One by one, 14 crystals that contain aluminium are calculated with PBEsol in VASP, with the goal of finding an effective electron mass of 0.45 mₑ within 0.02 mₑ. For each candidate, the table below lists the band gap obtained in earlier calculations.

```
candidate            band gap (eV)
AlGa3F12 (Im-3m)             4.481
Al2GaInO6 (P-3m1)            2.647
Al5InSb5As (Pm)              0.669
Al4AgAu3O8 (Imm2)            0.726
LiAl2AgTe4 (I-4)             1.788
LaLuAl2O6 (Fm-3m)            3.185
LaSc5Al2O12 (Cm)             3.863
Al7BN8 (Cm)                  4.051
Na2AlBSe4 (I-4)              2.540
AlIn5P6 (Cm)                 0.896
AlGa5As4P2 (P1)              0.996
AlIn4AsP4 (Imm2)             0.725
TaAl2SbO8 (P2)               3.185
Sr2Ca2Al6O13 (Fmm2)          3.558
```

The choice of candidates is guided by earlier results for crystals that contain aluminium, in which a larger band gap usually came with a larger effective electron mass.

The search starts with AlIn4AsP4, whose effective electron mass is found to be 0.07 mₑ. As the value is too low, the next candidate should have a larger band gap. For AlGa5As4P2, with 0.996 eV, the calculation gives 0.07 mₑ. This is too low, so a crystal with a larger band gap is chosen next: LiAl2AgTe4, with a band gap of 1.788 eV. It gives 0.17 mₑ. A straight line through the last two results puts the target at a band gap of about 4.006 eV. Among the remaining candidates, Al7BN8 comes nearest, at 4.051 eV, and it gives 0.40 mₑ. Since the value is too low, we move to a crystal with a larger band gap, namely AlGa3F12 at 4.481 eV. Its result is 0.44 mₑ. With 0.44 mₑ, AlGa3F12 meets the target of 0.45 mₑ, and the search ends after five runs.